Determination of the share of Ga replaced by Al at which LuGa3O6 (Cm) attains a target lattice parameter b

We searched for the share of Ga replaced by Al that brought the lattice parameter b of LuGa3O6 (Cm) to 3.129 Å, within 0.003 Å, using MACE-MPA-0+D3(BJ) calculations performed with MACE 0.3.16. The grid of settings comprised 0, 33.3, 66.7 and 100 % only.

The initial setting was 0 %, giving 3.187 Å. The starting run was made at the end of the available range, and its value was too high. Only settings on one side were left, and 66.7 % was tried next. It gave 3.121 Å. Since the results at 0 % and 66.7 % bracketed the target, 33.3 % was chosen next and gave 3.129 Å. The value was within the tolerance, and the search was complete after three runs.